### Finding a crystal with a given bulk modulus among crystals of space group R-3m

The target is a bulk modulus of 66 GPa, within 8 GPa. The candidates are 15 crystals of space group R-3m. Each is calculated in turn with PET-MAD-S 1.6 in UPET.

The table gives the volume per atom for each candidate. These values come from earlier calculations.

| candidate | volume per atom (Å³) |
|---|---|
| LiSbS2 | 20.363 |
| LiSbSe2 | 23.165 |
| YAgS2 | 21.534 |
| YAlN2 | 11.381 |
| ScAl2InN4 | 10.071 |
| MgPd | 16.318 |
| Cd2AsI | 26.925 |
| NaLi4F5 | 8.837 |
| Mg3ZnSe4 | 20.128 |
| Zn2Au3 | 16.484 |
| Sr4CdHgGe2 | 30.094 |
| Nb5C2N3 | 11.172 |
| Hf2Ta3C5 | 11.614 |
| Ba5Al9 | 27.752 |
| LiSbTe2 | 28.282 |

For crystals of space group R-3m, volumes per atom and bulk moduli mostly move in opposite directions in earlier results. So a larger volume per atom points to a lower bulk modulus. The choice follows this rule.

1. The search begins with Sr4CdHgGe2. It gives 34 GPa.
2. The value is too low. We choose Cd2AsI, whose volume per atom is smaller, at 26.925 Å³. It returns 44 GPa.
3. A linear estimate asks for a volume per atom of about 19.953 Å³. Of the remaining crystals, Mg3ZnSe4 is nearest, with 20.128 Å³. This gives 69 GPa.

This crystal is the one we were looking for. The search ends.